# Searching among crystals that contain cobalt for a crystal with a chosen mean nearest-neighbour distance

Among 14 crystals that contain cobalt, the aim is to find a crystal with a mean nearest-neighbour distance of 2.262 Å, within 0.020 Å. Each candidate is calculated in turn, using MACE-MPA-0 in MACE.

The following table lists the known mean atomic mass of each candidate.

```
candidate           mean atomic mass (u)
KScCo2O6 (P4/mmm)                   29.8
Al7Co4CuRh2 (Amm2)                  49.6
FeCo2Ni2 (I4/mmm)                   58.2
Fe3Co2Ni (P2/m)                     57.3
Fe3Co2Pt (P-3m1)                    80.1
YCo4B (P6/mmm)                      55.9
CoIrRu2 (I4/mmm)                   113.3
MnCoNi (P3m1)                       57.5
TiCo4W (F-43m)                      77.9
ZnCo (WC type)                      62.2
Al2CoB6 (R-3m)                      19.8
Co2Cu2N (P4/mmm)                    51.8
MnCoSiGe (P2_1)                     53.6
Co2PdPtSi4 (Pm)                     66.5
```

Among crystals that contain cobalt, earlier results show that those with a higher mean atomic mass mostly have a larger mean nearest-neighbour distance. This guides the choice of the next candidate.

1. Beginning with CoIrRu2, the workflow obtains a mean nearest-neighbour distance of 2.655 Å.
2. With the last result too high, TiCo4W is chosen next for its lower mean atomic mass of 77.9 u. Its calculation gives 2.483 Å.
3. The linear estimate from the last two results is a mean atomic mass of about 32.4 u. Among those left, KScCo2O6 lies closest (29.8 u) and gives 2.013 Å.
4. Following a straight line through the previous two results, the target should lie at a mean atomic mass near 55.3 u. Of the crystals not yet calculated, YCo4B (55.9 u) is closest, giving 2.256 Å.

The result matches the target of 2.262 Å within the tolerance, so the search stops with this crystal.